Target: a work function of 5.57 eV for HfVSe4 (single layer), within 0.01 eV, reached by adjusting the biaxial strain in its plane. Method: PBEsol, in GPAW with local orbitals. Within this protocol, a run can be made at each of 0, +1, +2 and +4 %, and at no setting outside this list.

Starting at +1 %, the result is 5.39 eV.

The value lies below the target, and a single point does not tell the direction, so we try +4 % next and obtain 5.57 eV. The result lies close enough to the target of 5.57 eV, and the search stops after two runs.